Finding the strain along [001] under uniaxial stress at which LaB6 (Pm-3m) reaches a target uniaxial stress

At which strain along [001] under uniaxial stress does the uniaxial stress of LaB6 (Pm-3m) reach -3.877 GPa, within 0.700 GPa? We answer this with PBEsol calculations in Quantum ESPRESSO. We can only run the calculation at -1.5, -0.75, +0.75 and +1.5 %. No other settings are available.

At +0.75 %, the first run gives 3.565 GPa.

With the value too high, and knowing that more stretching needs more tensile stress, we choose -1.5 %. This run gives -7.545 GPa.

We draw a straight line through the last two results. It meets the target near -0.76 %. We run at -0.75 %, the closest setting, and get -3.701 GPa.

It is within the tolerance. So three runs were enough to reach the target.